Finding a crystal of chosen surface energy among films that contain aluminium

Calculations with MEAM in LAMMPS are run on one candidate at a time to find which of 14 films that contain aluminium has a surface energy of 0.769 J/m², within 0.050 J/m².

Below is the mean nearest-neighbour distance of each candidate, taken from earlier calculations.

```
candidate        crystal structure    film  mean nearest-neighbour distance (Å)
Al2CoNi(100)                  Pmma   8.1 Å                                2.447
MgAl2(11-20)                 P-3m1   7.4 Å                                2.802
Al3CoNi2(10-10)              P-3m1   7.0 Å                                2.381
AlPd8(001)                  I4/mmm   7.7 Å                                2.659
TiAlNi2(110)               Heusler   6.2 Å                                2.486
MgAl5(010)                    C2/m   8.8 Å                                2.786
MgAl(001)                    Fd-3m  10.6 Å                                2.922
AlN(11-20)                wurtzite   9.3 Å                                1.877
AlFe(110)                CsCl type  16.3 Å                                2.500
Al3Ni2(0001)                 P-3m1  19.7 Å                                2.446
AlNi3(311)              Cu3Au type   5.3 Å                                2.464
Al4Co3(001)                   C2/m  13.5 Å                                2.368
TiAlN2(11-20)                 R-3m   7.2 Å                                2.039
Al4Ni(110)                    I4/m  17.3 Å                                2.570
```

Earlier results for films that contain aluminium show that those with a larger mean nearest-neighbour distance mostly have a lower surface energy, which guides the choice.

1. A first calculation, for AlN(11-20), gives 1.784 J/m².
2. Above target. Next is Al3CoNi2(10-10), whose mean nearest-neighbour distance is larger, at 2.381 Å. It returns 1.625 J/m².
3. That is too high. The next candidate has a larger mean nearest-neighbour distance: MgAl5(010) (2.786 Å), which gives 0.797 J/m².

The search ends with this crystal, which meets the target after three runs.